From 9 crystals of space group R-3m, a crystal with a bulk modulus of 90 GPa, within 3 GPa, is to be found. Candidates are calculated singly with PBEsol in Quantum ESPRESSO.

From previous calculations, the mean nearest-neighbour distance is available for each candidate. These values are given below.

<table>
<tr><th>candidate</th><th>mean nearest-neighbour distance (Å)</th></tr>
<tr><td>Ga4C3</td><td>2.005</td></tr>
<tr><td>Ca2SbI</td><td>3.140</td></tr>
<tr><td>MgGeO2</td><td>2.192</td></tr>
<tr><td>KRhO2</td><td>2.206</td></tr>
<tr><td>LiYS2</td><td>2.693</td></tr>
<tr><td>YAgS2</td><td>2.729</td></tr>
<tr><td>SrCdF4</td><td>2.363</td></tr>
<tr><td>RbTlO2</td><td>2.454</td></tr>
<tr><td>KYO2</td><td>2.409</td></tr>
</table>

For crystals of space group R-3m, earlier calculations indicate that the bulk modulus is mostly lower where the mean nearest-neighbour distance is larger. Candidates are selected with this in mind. The first candidate is YAgS2, with a bulk modulus of 78 GPa. This is too low, so a crystal with a smaller mean nearest-neighbour distance is taken next: LiYS2, with 2.693 Å. It gives 52 GPa. LiYS2 does not follow the rule of thumb, as its result moved away from the target. The mean nearest-neighbour distance thus does not account for everything, and the search is continued. Since the value is too low, SrCdF4 is calculated next for its smaller mean nearest-neighbour distance of 2.363 Å. The result is 89 GPa. With three runs made in total, this crystal is identified as the one sought.